Which of 10 crystals that contain titanium has an effective hole mass of 0.89 mₑ, within 0.08 mₑ? Candidates are calculated one at a time with GLLB-SC in GPAW. The calculations used crystal structures relaxed with PBE.

Earlier calculations provide the minimum direct gap for all candidates, as listed below.

```
candidate   structure  minimum direct gap (eV)
TiTl2As2S6        P-3                     1.87
TiGeO4           Pmmm                     3.19
Ti2N2O             Cc                     2.84
BaTiH2Se2        Pmm2                     1.17
TiSn3O8          Immm                     3.92
Ti3PtS8          R-3m                     0.68
HfTi3O8            Cm                     4.55
BaTiO3            R3m                     4.97
HfTi2GeO8        Imm2                     3.50
TiZnTl2S4        C2/m                     1.05
```

The choice was guided by earlier results for crystals that contain titanium, in which a larger minimum direct gap mostly comes with a larger effective hole mass. The first candidate is Ti3PtS8, with an effective hole mass of 0.39 mₑ. The value is under the target. Next is TiTl2As2S6, whose minimum direct gap is larger, at 1.87 eV. The result is 0.58 mₑ. From the last two results, a linear estimate gives roughly 3.81 eV for the minimum direct gap. The candidate left that comes nearest is TiSn3O8 (3.92 eV). It gives 2.05 mₑ. Since the value is too high, the next candidate should have a smaller minimum direct gap. Ti2N2O (2.84 eV) is chosen and gives 1.62 mₑ. Based on the results and the rule used to guide the search, the crystal sought should have a minimum direct gap between 1.87 eV and 2.84 eV. None of the remaining candidates falls within these limits, so the search was stopped. The nearest value came from TiTl2As2S6 (0.58 mₑ).